This page follows a search among 11 crystals of four elements for a band gap of 1.521 eV, within 0.100 eV. Each candidate gets its own MS2 calculation in VASP 6.6.1.

Previous calculations supply the formation energy for all candidates. We list them here.

| candidate | structure | formation energy (eV/atom) |
|---|---|---|
| Rb2Y2S3O | Pm | -2.19 |
| Hf2SiGeO8 | I-4m2 | -3.07 |
| AlCuAgPt | F-43m | -0.31 |
| SrCaSn2O6 | P4/mmm | -2.38 |
| TiNbSiGe | Pmm2 | -0.41 |
| GaBPN | Pmn2_1 | -0.48 |
| TiTaNbCo9 | P4mm | -0.24 |
| Li2TaNbO6 | P4/m | -2.66 |
| NbPb2BiO6 | Pmm2 | -1.68 |
| TiWCN | R3m | -0.67 |
| Al3Ga2AsP4 | Imm2 | -0.59 |

The choice of candidates follows earlier results for crystals of four elements, in which those with a higher formation energy mostly show a smaller band gap.

1. Our first calculation, for Li2TaNbO6, yields 2.247 eV.
2. Since the value is too high, we try Rb2Y2S3O, which has a higher formation energy (-2.19 eV/atom). It gives 2.650 eV.
3. The result for Rb2Y2S3O moves away from the target, against the rule of thumb, so the formation energy does not decide everything. Since the value is too high, we try TiWCN, which has a higher formation energy (-0.67 eV/atom). It gives 0.000 eV.
4. A straight line through the last two results puts the target at a formation energy of about -1.54 eV/atom. Of the crystals left, NbPb2BiO6 comes nearest, with -1.68 eV/atom. It gives 1.482 eV.

So this crystal is the one we look for, found after four runs.